### Crystals of three elements: screening for a target minimum direct gap

Our aim is a crystal with a minimum direct gap of 4.5 eV, within 0.2 eV, among 11 crystals of three elements. We calculate candidates one after the other with GLLB-SC in GPAW. All structures have already been relaxed with PBEsol, and we use them as they are.

We already know the mean atomic mass of all candidates, as the following table shows.

| candidate | structure | mean atomic mass (u) |
|---|---|---|
| MgSiSb2 | I-42d | 74.0 |
| Ba2SeS | P4/mmm | 96.4 |
| Ca2SeS | P4/mmm | 47.8 |
| MgGeO3 | C2/m | 29.0 |
| RuSbS | P2_1/c | 85.0 |
| Cu2GeS3 | Cc | 49.3 |
| ZnCd7S8 | P3m1 | 69.3 |
| ZrGeO4 | I4_1/a | 38.0 |
| Al5GaN6 | P31m | 24.1 |
| LiInCl4 | R-3m | 43.9 |
| YGaN2 | P3m1 | 46.7 |

Earlier results for crystals of three elements show that those with a higher mean atomic mass mostly have a smaller minimum direct gap, and this guides the choice. Our first calculation, for ZrGeO4, yields a minimum direct gap of 6.9 eV. We are above the target and move to a higher mean atomic mass: ZnCd7S8, at 69.3 u, yields 2.5 eV. A linear estimate from the last two results suggests a mean atomic mass of roughly 55.1 u. The closest remaining candidate is Cu2GeS3, with 49.3 u, whose calculation yielded 0.9 eV. Against the rule of thumb, Cu2GeS3 takes us further from the target. The mean atomic mass is clearly not all that counts, and we go on. To bring the value up, we take LiInCl4, a crystal with a lower mean atomic mass of 43.9 u. The result is 4.4 eV. This crystal meets the criterion, and the search closes.